**Finding the biaxial strain in the (001) plane that gives Mg2Zn5CdO8 (Cm) the wanted in-plane stress**

At which biaxial strain in the (001) plane does the in-plane stress of Mg2Zn5CdO8 (Cm) come to -0.9 GPa, within 0.2 GPa? We answer this with calculations using PBEsol in VASP. Calculations were possible only at -1, -0.5, +0.5 and +1 %.

At +1 %, the first calculation gives 1.5 GPa. The value so far is too high. Since more stretching needs more tensile stress, the next setting should lie on the side that corrects this, so we try +0.5 %, which gives 0.8 GPa. The straight line through the last two points meets the target at roughly -0.71 %. At -0.5 %, the closest available setting, the result is -0.8 GPa. Since the result now agrees with the target within the tolerance, no further runs are needed.